# Band gap of crystals of space group I4/mcm that contain fluorine: search for a target value

Among 8 crystals of space group I4/mcm that contain fluorine, one with a band gap of 3.846 eV, to within 0.300 eV, is sought. Each candidate is calculated in turn with r2SCAN in GPAW. Below, each candidate is listed with its known mean atomic mass.

| candidate | mean atomic mass (u) |
|---|---|
| Tl3SeO4F | 86.12 |
| KIF4 | 40.33 |
| CsAgF3 | 59.55 |
| CsHF2 | 42.98 |
| KBrF4 | 32.50 |
| KHF2 | 19.53 |
| RbAgF3 | 50.07 |
| KClF4 | 25.09 |

The choice among crystals of space group I4/mcm that contain fluorine is guided by earlier results. Within crystals of space group I4/mcm that contain fluorine, a higher mean atomic mass mostly comes with a smaller band gap.

First, RbAgF3 is calculated: 0.000 eV. Since the value is below the target, KClF4 is chosen for its lower mean atomic mass of 25.09 u. Its result is 3.978 eV. The crystal matches the target of 3.846 eV. The search ends after two runs.